Calculations with PBEsol in the unnamed plane-wave code serve to determine the share of Si replaced by Ge at which PdSi (Pnma) reaches a lattice parameter a of 5.6242 Å, within 0.0090 Å. Calculations can be carried out only at the following settings: 0, 25, 50, 75 and 100 %.

Starting at 0 %, the result is 5.5441 Å.

With the first run at the end of the available range and its result too low, all remaining candidates lie on one side. 50 % is tried next and gives 5.6197 Å.

The search is complete, since this value is within the tolerance.